To find the pressure for which the minimum direct gap of ZnS (zinc blende) equals 2.531 eV within 0.020 eV, we run a series of revPBE+D3(BJ) calculations in PySCF 2.15.1. We used crystal structures relaxed earlier with PBEsol. The choice is restricted to the settings 0, 2.5, 5, 7.5 and 10 GPa, since runs are possible at these values only.

The search begins at 10 GPa, with a result of 2.739 eV.

Next came 5 GPa, which gave 2.538 eV. It was chosen because the first run, made at the outermost setting, had produced a value that was too high, leaving only the settings on one side. With the result inside the tolerance around the target of 2.531 eV, the search is complete.